The aim is to find the pressure at which the lattice parameter c of HfTaNb2C4 (Cmmm) reaches 3.186 Å, to within 0.001 Å. The lattice parameter c is calculated with PBE in VASP 6.6.1. Calculations are available only at the following settings: 0, 1.5, 3 and 4.5 GPa.

The first setting tried is 3 GPa, and the value there is 3.182 Å. As the result to date is too low, and because pressure usually shortens the lattice parameters, the search moves to 0 GPa. This gives 3.192 Å. A linear estimate based on the last two runs gives about 1.8 GPa. Taking the nearest available setting, 1.5 GPa, the result is 3.187 Å. The search ends at 1.5 GPa, where the value of 3.187 Å meets the target of 3.186 Å.